**Crystals that contain selenium: selection by band gap**

This entry seeks a crystal with a band gap of 1.4 eV, within 0.1 eV, among 9 crystals that contain selenium. Each candidate is calculated in turn with HSE06@PBE, using GPAW 26.7.0. The crystal structures had previously been relaxed with r2SCAN. The following table gives the known mean atomic mass of every candidate.

```
candidate   structure  mean atomic mass (u)
Mg3HgSe2S2         Cm                    62
Cd6Te4SeS        C222                   108
NaSeCN            R3m                    32
Mg3Se2S         P-3m1                    44
BaSe2            C2/c                    98
SiSe2          P3_121                    62
Rb2Li2SeS        P4mm                    49
ZnSiPbSe4         I-4                    88
Cd6TeSeS4          Cm                    84
```

For crystals that contain selenium, earlier calculations indicate that the band gap is mostly smaller where the mean atomic mass is higher. The selection of candidates follows this trend.

The first candidate is NaSeCN, with a band gap of 4.1 eV. With the result above the target, Cd6Te4SeS follows, having a mean atomic mass of 108 u, which is higher. Its result is 1.2 eV. Linear estimation from the last two results points to a mean atomic mass near 103 u. BaSe2, whose mean atomic mass is 98 u, is the closest left, and it gives 1.6 eV. The mean atomic mass of the wanted crystal should lie between 98 u and 108 u, on the evidence of the results so far and the rule behind the search. No untried candidate is to be found there, so the search stopped after three runs. The nearest result was 1.2 eV, for Cd6Te4SeS.